We had 11 zinc-doped crystals and wanted one with a maximum gap near the Fermi level of 1.06 eV, give or take 0.20 eV. Each candidate took its own r2SCAN calculation in GPAW, one after the other.

Earlier calculations had already given us the distance to the site's neighbours of all the candidates. They are listed here.

```
candidate   crystal structure                      defect  mean distance to neighbours (Å)
InAgS2                  I-42d  Zn-doped, cell of 32 atoms                            2.382
Al3As2P                 I-4m2  Zn-doped, cell of 30 atoms                            2.418
AlAs              zinc blende  Zn-doped, cell of 32 atoms                            2.450
InAs              zinc blende  Zn-doped, cell of 32 atoms                            2.471
SiC                  wurtzite  Zn-doped, cell of 36 atoms                            2.041
AlCuO2                   R-3m  Zn-doped, cell of 28 atoms                            1.990
GaB5As6                  Pmm2  Zn-doped, cell of 24 atoms                            2.345
BP                zinc blende  Zn-doped, cell of 54 atoms                            2.174
MgO                 rock salt  Zn-doped, cell of 32 atoms                            2.130
NaBiF4                   R-3m  Zn-doped, cell of 24 atoms                            2.298
AlGaIn2As4               P3m1  Zn-doped, cell of 32 atoms                            2.480
```

For zinc-doped crystals, earlier results suggested that when the distance to the site's neighbours was larger, the maximum gap near the Fermi level was mostly smaller. That steered the choice. We picked Zn-doped SiC to start with, and it came out at 2.46 eV. The value was too high. Next came Zn-doped BP, a crystal with a larger distance to the site's neighbours (2.174 Å), and it gave 1.06 eV. That matched the target of 1.06 eV, and the search ended after two runs.